Finding the share of Se replaced by Te that gives Bi2SeO2 (I4/mmm) the wanted lattice parameter c

We want the share of Se replaced by Te at which Bi2SeO2 (I4/mmm) has a lattice parameter c of 12.2346 Å, within 0.0050 Å. The calculations for this are done with PBEsol in the unnamed code. For this question, the runs are limited to 0, 7.69, 12.5 and 20 %. Other settings cannot be computed here.

Our first run is at 7.69 %. It gives 12.1878 Å. We are below the target, and one run is not enough to know the direction. So the next run is at 0 %, and it gives 12.1462 Å. Moving in this direction made things worse, so next we try 12.5 %, on the other side, and get 12.2117 Å. With a straight line through the two latest results, we expect the target near 16.9 %. The nearest setting we have is 20 %, and there we get 12.2363 Å. Good, that lies within the tolerance of the target value. The search ends here.